Si7GeSn4 (Pm): finding the biaxial strain in the (001) plane that gives a chosen volume per atom

At what biaxial strain in the (001) plane does the volume per atom of Si7GeSn4 (Pm) reach 24.19 Å³, within 0.06 Å³? Calculations with PBEsol in GPAW answer this question. Runs are possible at -3, -2, -1 and 0 % and at no other setting.

We begin at 0 %. The result is 24.54 Å³. The current value is too high. Since stretching a crystal usually gives it more volume, the setting should move accordingly. The next run uses −1 %. Its value is 24.16 Å³. The tolerance is satisfied. The search therefore ends. The exact target of 24.19 Å³ would lie at roughly −0.92 %, by interpolation between the runs.